Task: among 8 crystals that contain sulfur, find one with a c-axis lattice thermal conductivity at 300 K of 5.80 W/(m K), within 0.40 W/(m K). Each candidate is calculated in turn with r2SCAN in the unnamed code. Known values of the mean atomic mass for all candidates:

```json
[
  {"candidate": "CdZnS2 (P3m1)", "mean atomic mass (u)": 60.48},
  {"candidate": "Cd2HgS3 (P3m1)", "mean atomic mass (u)": 86.93},
  {"candidate": "ZnCd2S3 (P3m1)", "mean atomic mass (u)": 64.40},
  {"candidate": "Zn5CdSe2S4 (P3m1)", "mean atomic mass (u)": 60.46},
  {"candidate": "Zn3Be2SeS4 (I-4m2)", "mean atomic mass (u)": 42.14},
  {"candidate": "MgZnS2 (I-42d)", "mean atomic mass (u)": 38.45},
  {"candidate": "Al2S3 (I4_1md)", "mean atomic mass (u)": 30.03},
  {"candidate": "MgZn3SeS3 (P3m1)", "mean atomic mass (u)": 49.45}
]
```

For crystals that contain sulfur, those with a higher mean atomic mass mostly have a lower c-axis lattice thermal conductivity at 300 K. This guides the choice. The first candidate is Zn3Be2SeS4. Its c-axis lattice thermal conductivity at 300 K comes out as 15.34 W/(m K). The result is above the target. We pick a crystal with a higher mean atomic mass. This is Cd2HgS3, at 86.93 u. It gives 1.52 W/(m K). That is too low. So a crystal with a lower mean atomic mass is next: ZnCd2S3, with 64.40 u. It gives 8.46 W/(m K). Step back over the results. The rule and the values so far bound the mean atomic mass from 64.40 u to 86.93 u. No untried candidate fits inside these bounds. Best value reached: 8.46 W/(m K), for ZnCd2S3. Runs made in total: three runs.